To find a mean nearest-neighbour distance of 2.62 Å within 0.03 Å among 14 crystals of space group P4/mmm, we calculated the candidates one at a time with LAK in VASP. The candidates and their known values of mean atomic mass are listed below.

```
candidate  mean atomic mass (u)
TiAl2Ag                      52
InAu6Sn                     177
Ta2WMo3                     139
BaPd2P2                      82
InAlN2                       42
Cs2PdCl4                     73
ZrHfSn2O6                    60
Ba2TaFeO6                    61
ZrGe2SnO6                    45
GaInN2                       53
SrSn2PbO6                    63
Al2NiRu                      53
Nb2CN                        53
NbPtRu2                     123
```

Earlier results for crystals of space group P4/mmm show that those with a higher mean atomic mass mostly have a larger mean nearest-neighbour distance. This helps decide which candidate to try next.

Starting with GaInN2, we get 2.25 Å.

That is too low, so next comes a crystal with a higher mean atomic mass: BaPd2P2, at 82 u. It gives 2.63 Å.

With 2.63 Å, BaPd2P2 reaches the target. It took two runs.